## Screening crystals of space group Fm-3m for a target bulk modulus

The target is a bulk modulus of 124.70 GPa ± 7.00 GPa. Among 13 crystals of space group Fm-3m, candidates are calculated one by one using PET-MAD-S 1.6 (UPET). Previously calculated volumes per atom for all candidates are as follows.

| candidate | volume per atom (Å³) |
|---|---|
| InPt7 | 15.731 |
| Rh7Sn | 14.311 |
| Cs2LiLaCl6 | 30.736 |
| LaSc3 | 27.426 |
| ZrZn3 | 15.977 |
| Ti6AlInC2 | 14.799 |
| Au7Sn | 18.411 |
| In2SnF6 | 18.041 |
| Ba2ZrTiO6 | 13.726 |
| InCu7 | 12.694 |
| LuYF6 | 19.850 |
| Li3Ge | 14.827 |
| Li3In | 18.341 |

Among crystals of space group Fm-3m, previous calculations indicate that those with a larger volume per atom mostly have a lower bulk modulus, which is used to select the next candidate.

The search starts with Li3In: 24.31 GPa.

The result is too low. Next is a crystal with a smaller volume per atom: InCu7, with 12.694 Å³. It gives 123.53 GPa.

The crystal therefore matches the target of 124.70 GPa within tolerance, after two runs.